# Determination of the biaxial strain in the (0001) plane at which MgZnO2 (R-3m) attains a prescribed density

This problem asks for the biaxial strain in the (0001) plane that brings the density of MgZnO2 (R-3m) to 5.265 g/cm³, within 0.010 g/cm³. Each run is a CHGNet 0.3.0 calculation in the chgnet package. Calculations can be carried out only at the following settings: -2.4, -1.2, 0, +1.2 and +2.4 %.

The first run, at 0 %, gives 5.111 g/cm³. With the value too low, the choice of the next setting follows from physics: stretching a crystal usually lowers its density. The run at −1.2 % gives 5.186 g/cm³.

Drawing a straight line through the last two points puts the target near −2.5 %. The next run is therefore made at −2.4 %, the nearest available setting, and gives 5.262 g/cm³. This is within the tolerance, and the search ends here.